To find which of 10 films that contain aluminium reaches an ionisation energy of 7.15 eV to within 0.08 eV, candidates were calculated in turn using PBEsol as implemented in VASP. The underlying structures are those obtained from an earlier relaxation with PBE.

The table below lists the candidates together with their band gap, taken from earlier calculations.

\begin{tabular}{lrrr}
\hline
candidate & crystal structure & film & band gap (eV) \\
\hline
Al2Ga3P5(100) & I-4m2 & 7.8 Å & 1.2 \\
KAlMo2O8(10-10) & P-3m1 & 9.7 Å & 0.6 \\
Al2O3(10-11) & R-3c & 4.0 Å & 3.3 \\
AlInAsP(11-20) & R3m & 12.4 Å & 1.0 \\
AlGaS3(001) & C2/m & 20.6 Å & 1.3 \\
Al2GaIn2P5(11-20) & R3m & 4.0 Å & 2.0 \\
AlInO3(11-20) & R3c & 10.4 Å & 1.7 \\
AlGaInAs3(010) & Imm2 & 10.4 Å & 0.7 \\
GaAlSb2(11-20) & R3m & 13.2 Å & 0.6 \\
AlPO4(001) & P2\_1 & 4.5 Å & 5.5 \\
\hline
\end{tabular}

Earlier results for films that contain aluminium show that those with a larger band gap mostly have a higher ionisation energy, and this trend guided the choice. The initial candidate, GaAlSb2(11-20), has a calculated ionisation energy of 4.69 eV. This is too low, so a crystal with a larger band gap is taken next: Al2O3(10-11), with a band gap of 3.3 eV. It gives 7.10 eV. This crystal is therefore the one that was sought, and the search ended there.